On the strain along [100] under uniaxial stress required for a given minimum direct gap of MgZnSi2N4 (P2_1)

At which strain along [100] under uniaxial stress does the minimum direct gap of MgZnSi2N4 (P2_1) come to 6.20 eV, within 0.01 eV? Calculations with PBE0@PBE, carried out in GPAW, are used to answer this. Prior to the calculations, each crystal structure had been relaxed with PBEsol. Runs are possible at -0.8, 0, +0.8 and +1.6 %, and at no intermediate or other setting.

At 0 %, the first calculation yields 6.23 eV. The value is too high, and with only one run the direction is undetermined. The second run, at -0.8 %, gives 6.26 eV. A linear estimate from the last two results places the target at about +0.80 %. The closest setting available, +0.8 %, gives 6.20 eV. The result agrees with the target of 6.20 eV within the tolerance, so the search is complete after three runs.